### Finding the biaxial strain in the (10-10) plane that gives Li9P2N (R-3m) a chosen minimum direct gap

Using VASP with PBEsol, we search for the biaxial strain in the (10-10) plane at which Li9P2N (R-3m) reaches a minimum direct gap of 1.57 eV, within 0.02 eV. Calculations are available only at the following settings: -3, -1.5, 0, +1.5 and +3 %.

The first run, at 0 %, gives 1.40 eV. This is too low, and a single run does not show which way to go. So a second run is made at +3 %. It gives 1.21 eV. A straight line through the last two runs reaches the target at about -2.7 %. The nearest available setting is -3 %, which gives 1.56 eV. The result lies within the tolerance, so no further runs are needed.